Finding a chosen minimum direct gap among crystals of space group P3m1 that contain sulfur

Which of 8 crystals of space group P3m1 that contain sulfur has a minimum direct gap of 2.1 eV, within 0.1 eV? The minimum direct gap is calculated for one candidate at a time. The calculations use GLLB-SC in GPAW. A separate method was used for the structures. They were relaxed with PBEsol first. The table below shows the known mean atomic mass of each candidate.

<table>
<tr><th>candidate</th><th>mean atomic mass (u)</th></tr>
<tr><td>Cd4Pb2SeS5</td><td>91.94</td></tr>
<tr><td>MgZn2S3</td><td>41.87</td></tr>
<tr><td>Be3CdSeS3</td><td>39.32</td></tr>
<tr><td>Pb2SeS</td><td>131.36</td></tr>
<tr><td>MgZn3S4</td><td>43.59</td></tr>
<tr><td>Zn3BeSeS3</td><td>47.54</td></tr>
<tr><td>CdSnS2</td><td>73.81</td></tr>
<tr><td>Zn2CdS3</td><td>56.56</td></tr>
</table>

Earlier results cover crystals of space group P3m1 that contain sulfur. In them, the minimum direct gap is mostly smaller where the mean atomic mass is higher. This helps decide which candidate to try.

1. Zn3BeSeS3 is calculated first. The result is 3.4 eV.
2. That is too high. So the next crystal should have a higher mean atomic mass. The choice is Cd4Pb2SeS5, with a mean atomic mass of 91.94 u. It gives 2.3 eV.
3. This lies above the target. A higher mean atomic mass should help. Pb2SeS is taken next, with a mean atomic mass of 131.36 u. The result is 2.1 eV.

The value lies within the tolerance. The crystal we wanted has been found.